# The band gap of Zr2HfTiO8 (P-1) as a function of biaxial strain in the (001) plane

The question for Zr2HfTiO8 (P-1) is at which biaxial strain in the (001) plane its band gap reaches 4.04 eV, within 0.01 eV. We answer it with HSE06 calculations in VASP. Before these calculations, the structures were relaxed with a different method, r2SCAN. The calculations can only be run at the following settings: -3, -1.5, 0, +1.5 and +3 %.

A first calculation at -1.5 % yields 4.07 eV. That is too high, and a single run does not show which way to move, so a second run follows at -3 %. It gives 4.10 eV. A straight line through the last two runs reaches the target at about 0.0 %. The nearest setting available is 0 %, which gives 4.04 eV. The result therefore meets the target of 4.04 eV within the tolerance, and we end the search.

For reference, the runs described in this section are gathered below, listed in the order in which they were performed.

```
strain (%),band gap (eV)
-1.5,4.07
-3,4.10
0,4.04
```